A search of crystals that contain tin for a given mean nearest-neighbour distance

Out of 11 crystals that contain tin, I looked for one with a mean nearest-neighbour distance of 2.5029 Å, within 0.0060 Å. Each candidate was calculated in turn using rev-vdW-DF2 in CP2K 2026.2. The following table lists the known mean atomic mass of each candidate.

```
candidate    structure  mean atomic mass (u)
Si3Ge2Sn3C4       P3m1                    53
ZnSnSe2          P-6m2                    86
NbSnS4            C2/m                    57
Sn4PbTe4S       I4/mmm                   122
Hf2Sn2Se3S5         Pm                    83
Zn3SnSe4        P4/mmm                    79
PtSnSe3S          P3m1                    97
MoSnS4           P-6m2                    57
TaSnSe2S2           Pm                    87
PtSnS4           P-3m1                    74
Hf3SnS8          P-4m2                    76
```

For crystals that contain tin, earlier results suggest that a higher mean atomic mass usually goes with a larger mean nearest-neighbour distance. This trend helped to decide which candidate to try next. The first candidate is Hf3SnS8, and its mean nearest-neighbour distance comes out as 2.5226 Å. The value is above the target, so the next candidate has a lower mean atomic mass. This is PtSnS4 (74 u), which gives 2.5099 Å. Since the result is too high, I moved to NbSnS4, whose mean atomic mass is lower at 57 u, and this gives 2.5055 Å. As this falls within the tolerance, this crystal is the one sought, and no further crystals were examined.